At which pressure does the Grüneisen parameter of KTaO3 (cubic perovskite) come to 1.244, within 0.030? To answer this, PET-OMAD-S calculations are run in UPET at several settings. The set of settings for which runs can be carried out is fixed to 0, 2, 4 and 6 GPa.

The starting point is 0 GPa, and the result there is 1.501. Because the first run was made at an extreme setting and came out too high, every remaining choice lies on one side of it. The workflow therefore moves to 2 GPa, and this run returns 1.247. This result is within the tolerance, so the search ends here.